Finding the biaxial strain in the (0001) plane at which CsLuS2 (P6_3/mmc) reaches a chosen mean nearest-neighbour distance

We wish to determine the biaxial strain in the (0001) plane that brings the mean nearest-neighbour distance of CsLuS2 (P6_3/mmc) to 2.8346 Å, to within 0.0030 Å. The calculations are made in VASP 6.6.1 with PBEsol. The calculations can be carried out only at the following settings: -3, -1.5, 0, +1.5 and +3 %.

To begin with, we try -1.5 %, and the result is 2.8498 Å. The current value is too high. From physics we expect the following: stretching a crystal usually moves its atoms apart. Following this, we continue with -3 % and obtain 2.8339 Å.

The result meets the target of 2.8346 Å within the tolerance, and no further runs are needed. Interpolating between the calculated points, we expect exactly 2.8346 Å at about -2.93 %.